Calculations with PBEsol in the unnamed code, made one candidate at a time, are used to find which of 12 crystals that contain boron reaches a minimum optical phonon frequency of 68.0 cm⁻¹, within 6.0 cm⁻¹.

The bulk modulus of every candidate is known from earlier calculations and is listed here.

```
candidate,structure,bulk modulus (GPa)
Ca3BPO3,P6_3/mmc,70
LiAgB2Te4,I-4,55
LiAgB2S4,I-4,89
B2PN,Pmn2_1,228
LiAgB2Se4,I-4,71
ThTiB4,Cmmm,211
B3AsPN,P3m1,182
MoB2,P6_3/mmc,316
Ga7BP8,Pm,91
AlMo2B2,Cmmm,250
Tl2BC2,I4/mmm,82
AlCu2BSe4,I-4,86
```

Earlier results for crystals that contain boron show that those with a higher bulk modulus mostly have a higher minimum optical phonon frequency as well, which helps to guide the choice. Beginning with MoB2, we obtain a minimum optical phonon frequency of 119.4 cm⁻¹. Since the value is above the target, a crystal with a lower bulk modulus comes next. B2PN, whose bulk modulus is 228 GPa, yields 201.8 cm⁻¹. Here the rule of thumb fails: the value for B2PN moves away from the target, so the bulk modulus cannot be all that matters. The search carries on. To bring the value down, the next choice has a lower bulk modulus: LiAgB2Te4, at 55 GPa, giving 43.5 cm⁻¹. A straight line through the last two results puts the target at a bulk modulus of about 82 GPa. The nearest of the remaining candidates is Tl2BC2, at 82 GPa, and it gives 55.8 cm⁻¹. A straight line through the last two points suggests a bulk modulus near 109 GPa. Of those left, Ga7BP8 (91 GPa) comes closest, and yields 76.5 cm⁻¹. To bring the value down, the next choice has a lower bulk modulus: AlCu2BSe4, at 86 GPa, giving 65.7 cm⁻¹. This is the crystal being sought, so the search ends here.